Goal: a density of 6.533 g/cm³ (within 0.009 g/cm³) for Ge2BiSb3Te8 (R3m), reached by changing the biaxial strain in the (0001) plane. Calculations were done with rev-vdW-DF2 in VASP. The possible settings were -1.5, -0.75, 0, +0.75 and +1.5 %, and runs were restricted to these.

A first run was made at 0 % and gave 6.548 g/cm³. Because stretching a crystal usually lowers its density and the last result was too high, the next setting followed directly: +0.75 %. Its run gave 6.505 g/cm³. No setting met the target. 0 % and +0.75 % are neighbours among the available settings and their results bracket 6.533 g/cm³, but neither was within the tolerance. The closest was 0 %, with 6.548 g/cm³. A straight line between the two results reaches the target at about +0.26 %.